We seek the biaxial strain in the (001) plane that brings the mean nearest-neighbour distance of In7As3P3N (Imm2) to 2.5185 Å. The tolerance is 0.0009 Å. Calculations use SevenNet-l3i5+D3(BJ) in SevenNet 0.13.0. Calculations are available only at -0.75, 0, +0.75 and +1.5 %.

Run one uses 0 % and gives 2.5067 Å.
The value so far is too low. Since stretching a crystal usually moves its atoms apart, the next run uses +0.75 %. It gives 2.5124 Å.
A straight line through the last two runs reaches the target at about +1.55 %. The nearest available setting is +1.5 %. It gives 2.5182 Å.
The tolerance is met, and the search ends here.